## Screening crystals that contain gold by bulk modulus

Here, 12 crystals that contain gold are candidates. One of them should have a bulk modulus of 91 GPa, within 5 GPa. The candidates are calculated one by one with PBEsol, using the unnamed code. Values of formation energy from earlier calculations are available for all candidates. They are shown here.

| candidate | structure | formation energy (eV/atom) |
|---|---|---|
| NiAu5Sn6 | R-3 | -0.2146 |
| Li4CuAuSb2 | R3m | -0.4875 |
| Au4W | I4/m | 0.3710 |
| ZrAu7Pt | Imm2 | -0.2185 |
| HfAu7Pt | Imm2 | -0.2195 |
| Ca2AuBrO2 | R-3m | -2.1140 |
| Cs4Ag3AuO4 | Fmm2 | -0.8093 |
| AuPdSn8 | C222 | -0.2152 |
| In2AgAu2 | P-3m1 | -0.1736 |
| Zn2AlAuTe4 | I-42m | -0.3163 |
| Cu3Au | Cu3Au type | -0.0432 |
| AgAu4 | R-3m | -0.0199 |

Earlier results are available for crystals that contain gold. They show that those with a higher formation energy mostly have a higher bulk modulus, and the candidates are chosen accordingly. A first calculation is made for Li4CuAuSb2. It gives 60 GPa. This is too low. So a crystal with a higher formation energy is taken next: In2AgAu2, with -0.1736 eV/atom. It gives 93 GPa. With this crystal, the search is complete after two runs.